The lattice parameter a of CoPtO2 (R-3m) is to reach 2.788 Å, within 0.001 Å, by a suitable choice of pressure. Calculations with PBEsol in VASP find it. Only the settings 0, 1.5, 3, 4.5 and 6 GPa can be used for runs.

Run 1, at 0 GPa, gives 2.807 Å. With the value too high and given that pressure usually shortens the lattice parameters, the search moves to 1.5 GPa. Result: 2.801 Å. The last two runs, joined by a straight line, meet the target at about 4.8 GPa. At 4.5 GPa, the nearest setting, the result is 2.788 Å. The result meets the target 2.788 Å within the tolerance, so no further run is needed.